### Which of the crystals that contain silicon has the wanted minimum direct gap

The question is which of 13 crystals that contain silicon has a minimum direct gap of 1.5 eV, within 0.2 eV. The minimum direct gap is calculated with MS2 in GPAW, one candidate at a time. Before these calculations, each structure was relaxed with r2SCAN.

The candidates are listed below together with their known mean atomic mass.

```
candidate    structure  mean atomic mass (u)
Si5Ge            P-6m2                  35.5
Si7Sn            P-4m2                  39.4
SiGeO4            P2_1                  27.5
SiGe5             P3m1                  65.2
LuYSi2O7            C2                  39.3
SiGe       zinc blende                  50.4
Si3Ge5              Cm                  55.9
TiSiC2          Pmc2_1                  25.0
GeSiC2             R3m                  31.2
SiCO4             P321                  17.3
Mg2SiGeO6           Cc                  24.5
SiC             P6_3mc                  20.0
TiSiC2            P3m1                  25.0
```

Among crystals that contain silicon, a higher mean atomic mass has generally gone together with a smaller minimum direct gap in earlier results, which helps to decide which candidate to try.

The crystal GeSiC2 comes first, and its minimum direct gap turns out to be 2.3 eV.

The value is too high, which points to a higher mean atomic mass. The next choice, Si5Ge at 35.5 u, yields 1.4 eV.

The result lies within the allowed deviation from the target, and this crystal ends the search.